At which pressure does the volume per atom of HfCo2Si2 (I4/mmm) come to 12.63 Å³, give or take 0.04 Å³? We answer this with PBE runs in GPAW 26.7.0. The available settings are limited to 0, 4, 8, 12 and 16 GPa, and the answer must be sought among these.

Starting point 8 GPa, result 12.94 Å³.

12 GPa is the next setting to try, since the current value is too high and pressure lowers the volume per atom. It comes out at 12.72 Å³.

Right direction, not far enough yet. Next is 16 GPa: 12.52 Å³.

No setting hits the target. 12 GPa and 16 GPa are neighbours and their results bracket 12.63 Å³, yet both miss the tolerance. Best of the two is 12 GPa with 12.72 Å³. Interpolating linearly, the target would be reached at about 13.8 GPa.